Calculations with LAMMPS at the Stillinger-Weber level are applied to 14 crystals that contain selenium, one at a time, to find a crystal whose maximum zone-centre phonon frequency without LO shift is 237.57 cm⁻¹ within 9.00 cm⁻¹. The mean atomic mass of every candidate is already known and is listed in the following table.

```
candidate     structure  mean atomic mass (u)
Cd5HgTe4Se2        P3m1                   119
CdHg3Se4          P-43m                   129
Hg4TeSe3           Pmm2                   146
Cd4HgSe5         P6_3mc                   105
Zn2Hg6Te6SeS        R3m                   138
Zn2CdSe2S            Cm                    72
ZnCdTeSe           Pmm2                    96
Zn3Se2S           I-4m2                    64
Zn3Cd2Te4Se         R3m                   101
Hg3TeSe2           P3m1                   148
Zn3HgTe2SeS        P3m1                    95
Zn3HgSe2S2         Pmm2                    77
CdHg3Se2S2         P3m1                   117
Zn4Te3Se             Pm                    90
```

Earlier results for crystals that contain selenium point to a common trend: where the mean atomic mass is higher, the maximum zone-centre phonon frequency without LO shift is mostly lower. This relation guided the choice of candidates.

1. Zn3Se2S is taken as the first candidate and yields 436.52 cm⁻¹.
2. Too high a result leads next to CdHg3Se4, whose mean atomic mass of 129 u is higher, and the calculation gives 232.64 cm⁻¹.

This crystal is therefore the one that was sought, and the search ended there.